It was to be found at which strain along [110] under uniaxial stress the transverse strain of TiVO4 (P-42_1m) comes to 0.462 %, within 0.060 %. For this, calculations were run with PBEsol in the unnamed code. Runs can only be carried out at the following settings: -3, -1.5, +1.5 and +3 %.

The first run, at +1.5 %, gave −0.174 %. It is known that a crystal that is stretched in one direction usually shrinks across it. With the current value too low, the search was therefore moved to −3 %, where 0.964 % was found. A straight line through the last two results gives about −1.0 % for the target. The nearest available setting is −1.5 %, which gave 0.423 %. This lies within the tolerance, and the search was stopped after three runs.